The target is a mean nearest-neighbour distance of 2.770 Å for ScIr (CsCl type), within 0.009 Å, and the variable to adjust is the share of Sc replaced by Al. Each run was a calculation with PBEsol in VASP 6.6.1. Because the available runs cover just 0, 25, 50, 75 and 100 %, the question can only be answered to the resolution of these settings.

I started at 25 %, which gives 2.718 Å. The result is too low, and a second point is needed to know which way to go. At 75 % the value is 2.632 Å.

Going the other way, to 0 %, gives 2.764 Å. Since this is within the tolerance, the search stopped at this point, having taken three runs.